**Finding the biaxial strain in the (111) plane that gives AlAs (zinc blende) a chosen lattice thermal conductivity at 300 K**

We vary the biaxial strain in the (111) plane for AlAs (zinc blende). The goal is a lattice thermal conductivity at 300 K of 73.2 W/(m K), within 0.2 W/(m K). The calculations use PBEsol in GPAW. Settings in between cannot be run. The allowed settings are -0.8, 0, +0.8 and +1.6 %.

We start at 0 %. The result is 72.9 W/(m K). Too low so far. A single run cannot show the direction. We therefore try +0.8 %, which gives 71.5 W/(m K). The result drifted from the target. So we turn around and run at −0.8 %. It gives 73.7 W/(m K). The settings −0.8 % and 0 % sit next to each other, and 73.2 W/(m K) lies between their results. The tolerance is not met by either. The nearest result is 72.9 W/(m K), from 0 %. A straight line through both results crosses 73.2 W/(m K) at about −0.30 %.